The target is a volume per atom of 28.67 Å³ for ScGe2SbTe5 (P3m1). A deviation of up to 0.05 Å³ is acceptable. We change the biaxial strain in the (0001) plane and calculate with LDA in SIESTA. Only the following settings can be chosen for a run: 0, +1, +2 and +3 %.

Let us start with 0 %. The result is 28.02 Å³.
The current value is too low. Here the physics helps, since stretching a crystal usually gives it more volume. The next setting is therefore +2 %. It gives 28.65 Å³.
This result is within the tolerance. No more runs are needed.